## Finding a target minimum direct gap among crystals of space group Cm that contain nitrogen

The question was which of 11 crystals of space group Cm that contain nitrogen had a minimum direct gap of 0.868 eV, within 0.090 eV. It was answered by AM05 calculations in Quantum ESPRESSO, one candidate after another. The crystal structures had been relaxed with PBEsol before these calculations.

Known values of mean atomic mass for the candidates are listed below.

| candidate | mean atomic mass (u) |
|---|---|
| AlGa5N6 | 38 |
| ScAl2GaN4 | 28 |
| Sc3GaIn2N6 | 43 |
| Ga3InN4 | 48 |
| YSc2Al3N6 | 29 |
| ScGa5N6 | 40 |
| YScGaN3 | 41 |
| GaIn2Sb3N6 | 62 |
| Sc2Al3GaN6 | 27 |
| YAlGaN3 | 38 |
| GaIn2B3N6 | 35 |

For crystals of space group Cm that contain nitrogen, earlier results indicated that the minimum direct gap is mostly smaller where the mean atomic mass is higher. This was used to pick candidates.

The first calculation, for ScAl2GaN4, gave a minimum direct gap of 3.231 eV. Being too high, this pointed to a crystal with a higher mean atomic mass. The choice was GaIn2Sb3N6, with 62 u, and it gave 0.840 eV. This crystal met the target of 0.868 eV and was therefore the one sought.